The target is a mean nearest-neighbour distance of 2.494 Å, within 0.010 Å, among 10 crystals that contain palladium. We evaluate the candidates singly with PBE in the unnamed plane-wave code.

The following table lists the mean atomic mass, known beforehand for every candidate.

| candidate | structure | mean atomic mass (u) |
|---|---|---|
| CuPd5Sn2 | Pmm2 | 104.1 |
| In2Pd3Ge | R-3m | 103.6 |
| Ni2Pd2Rh3 | R3m | 91.3 |
| Zr4Pd3PtSi2Ge2 | Pm | 90.1 |
| In4Co3Ni3AgPd | Pm | 85.5 |
| AuPd | P4/mmm | 151.7 |
| Nb2Pd3Se8 | Pbam | 87.4 |
| Mn2PdPt | Pmmm | 102.8 |
| Ni12Pd2Pt | C2/m | 74.1 |
| NiCuAgPd | Cm | 84.1 |

The search draws on earlier results for crystals that contain palladium, in which the mean nearest-neighbour distance is mostly larger where the mean atomic mass is higher.

1. We begin with Zr4Pd3PtSi2Ge2, which gives 2.610 Å.
2. The result exceeds the target. We therefore pick NiCuAgPd, whose mean atomic mass is lower at 84.1 u, and obtain 2.639 Å.
3. With NiCuAgPd, the value moves away from the target despite the rule of thumb. The mean atomic mass is thus not the only factor, and we go on. Since the value lies above the target, we choose a lower mean atomic mass and calculate Ni12Pd2Pt (74.1 u), which gives 2.493 Å.

This crystal meets 2.494 Å, and the search concludes.